### The band gap of crystals of space group P1: a screening

Which of 16 crystals of space group P1 has a band gap of 3.8 eV, within 0.2 eV? We calculate the band gap with PBE in the unnamed plane-wave code, one candidate at a time.

The following table collects the formation energy of the candidates, as earlier calculations give it.

| candidate | formation energy (eV/atom) |
|---|---|
| AlIn5SbAs3PN | -0.1333 |
| Al3In3Sb2AsP3 | -0.2796 |
| YScSiGeO7 | -2.8676 |
| AlGaIn2SeS5 | -0.6177 |
| YAl6GaO12 | -2.8343 |
| Al5Ga4In3As12 | -0.3592 |
| ZrWO5 | -2.6181 |
| Al5InSbAs3P2 | -0.4154 |
| LuYAl6O12 | -3.0176 |
| Mg2ZnCdTe4 | -0.6589 |
| Al3GaIn2N6 | -0.7070 |
| In7Sb3As3P | -0.1741 |
| HfSn3TeSe2S5 | -0.5522 |
| YAl6InO12 | -2.7867 |
| Hf3WO8 | -2.9172 |
| SiGe4SnN8 | -0.0248 |

Among crystals of space group P1, a higher formation energy mostly goes with a smaller band gap, as earlier results show. The search uses this to choose its candidates. The search starts with SiGe4SnN8, whose band gap comes out as 1.4 eV. A lower formation energy should raise the value, so we try YAl6InO12 (-2.7867 eV/atom) and find 3.4 eV. The value falls short, so the search moves to a lower formation energy. LuYAl6O12, at -3.0176 eV/atom, returns 3.9 eV. So the search ends here, with the crystal it looks for.